### Finding a crystal with a wanted density among crystals of space group Cmcm that contain silicon

Using MACE-MPA-0 in MACE 0.3.16, we will calculate the density of 9 crystals of space group Cmcm that contain silicon one by one until we find one at 5.40 g/cm³, allowing a deviation of 0.30 g/cm³.

As a starting point, the known mean atomic mass of every candidate is listed in the table below.

```
candidate  mean atomic mass (u)
TiWSi                      86.6
NbSi2                      49.7
BaSi                       82.7
YRe2SiB                   100.0
LaMnSi2                    62.5
SrSi                       57.9
YRe2SiC                   100.3
CaSi                       34.1
WSiGe                      94.9
```

Here a trend helps: among crystals of space group Cmcm that contain silicon, a higher mean atomic mass mostly goes with a higher density, according to earlier results. This guides which candidate to try next.

1. Starting with TiWSi, the calculation yields 9.66 g/cm³.
2. Because the result is too high, we choose SrSi, whose mean atomic mass of 57.9 u is lower. Its result is 3.50 g/cm³.
3. From the last two results, a linear estimate points to a mean atomic mass of roughly 66.8 u. We try LaMnSi2, whose mean atomic mass of 62.5 u is nearest, and obtain 5.45 g/cm³.

Here we have found the crystal we wanted, after three runs.